### Finding the biaxial strain in the (010) plane that gave CrGaF5 (Immm) a set volume per atom

Calculations with SevenNet-0 in SevenNet were used to find the biaxial strain in the (010) plane that brought the volume per atom of CrGaF5 (Immm) to 13.849 Å³, within 0.040 Å³. We could run the calculations at 0, +1.5, +3 and +4.5 %, and at no other settings.

The series began at +4.5 %, with a result of 14.400 Å³.

The value so far was too high. Since stretching a crystal usually gives it more volume, the next run used +1.5 %, on the side this pointed to, and gave 13.841 Å³.

This result was close enough to the target of 13.849 Å³, within the tolerance, and the search was finished.